Which of 12 films that contain lithium has an ionisation energy of 8.02 eV, within 0.20 eV? The ionisation energy is calculated with HSE06 in VASP, one candidate at a time. Structures come from a prior relaxation with PBEsol. The table lists the band gap for each candidate, taken from earlier calculations.

| candidate | crystal structure | film | band gap (eV) |
|---|---|---|---|
| Li3Bi(0001) | P6_3/mmc | 8.5 Å | 1.4 |
| LiBr(10-10) | wurtzite | 14.3 Å | 6.1 |
| LiAg2Br3(100) | Cmmm | 8.4 Å | 2.4 |
| Li3Mg4AgN4(101) | – | 12 Å, Ag at the surface | 1.0 |
| KLi3Mg4N4(101) | – | 12 Å, K at the surface | 0.4 |
| Li2AgCl3(010) | Immm | 7.9 Å | 4.6 |
| Li2SnN2(11-20) | P-3m1 | 9.8 Å | 1.9 |
| Li3ICl2(100) | I4/mmm | 7.8 Å | 4.2 |
| Na3Li2Zn5Sb5(100) | – | 11 Å, Li at the surface | 0.8 |
| LiMgAs(100) | P4/nmm | 11.8 Å | 0.2 |
| LiInTe2(11-20) | P3m1 | 11.3 Å | 1.7 |
| LiTaO3(11-20) | R3c | 10.3 Å | 5.0 |

For films that contain lithium, earlier results show band gap and ionisation energy mostly rising together. A larger band gap therefore points to a higher ionisation energy.

The search starts with Li2SnN2(11-20), which gives 5.11 eV.

A larger band gap should raise the result, so LiTaO3(11-20) (5.0 eV) follows and gives 7.90 eV.

With this result, the crystal sought is found after two runs.